Among 10 crystals of three elements, which one has a volume per atom of 12.1 Å³, within 0.9 Å³? Calculations with MACE-MPA-0 in MACE check one candidate at a time. For every candidate, the mean atomic mass is already available:

| candidate | structure | mean atomic mass (u) |
|---|---|---|
| Al3InN4 | Pm | 31.47 |
| YAg3Br6 | Fm-3m | 89.19 |
| Zr3Si2O10 | C2/m | 32.66 |
| YMnSi | P4/nmm | 57.31 |
| MgGeBi2 | I-42d | 128.72 |
| Ag2SO4 | Fddd | 44.54 |
| Mg2MnB6 | C2/m | 18.71 |
| Zr2NiPt | P2_1/m | 109.06 |
| FeAuIr6 | P4/mmm | 175.77 |
| CuTe2Br | P2_1/c | 99.66 |

Earlier results for crystals of three elements show that a higher mean atomic mass mostly goes with a larger volume per atom. We use this to choose.

We begin with FeAuIr6 and get 14.6 Å³.

Above the target. The next candidate, MgGeBi2, has a lower mean atomic mass of 128.72 u. It gives 35.3 Å³.

The result for MgGeBi2 moved away from the target. This goes against the rule of thumb. So the mean atomic mass is not all that counts. The search goes on. Since the value is above the target, a crystal with a lower mean atomic mass is chosen next. This is Mg2MnB6, at 18.71 u, and it gives 8.8 Å³.

The last two results give a straight line. The target lies at a mean atomic mass of about 32.41 u. Of the candidates left, Zr3Si2O10 is closest (32.66 u). It gives 12.2 Å³.

So this is the crystal we wanted. It meets 12.1 Å³.